Using the unnamed code with PBEsol, we search for the strain along [0001] under uniaxial stress that gives Cd (hcp) a volume per atom of 21.099 Å³, accepting any result within 0.020 Å³ of this value. Only the settings -0.8, 0, +0.8 and +1.6 % are admissible in the runs, which means that the search proceeds over these values alone.

We begin at +0.8 %, where the calculation yields 21.225 Å³. As the current result is too high and stretching a crystal usually gives it more volume, the search continues on the side this indicates, with 0 %. That run gives 21.089 Å³. Since this falls inside the tolerance, the search ends, after two runs in total. An interpolation between the calculated points indicates that the value would equal 21.099 Å³ at roughly +0.059 %.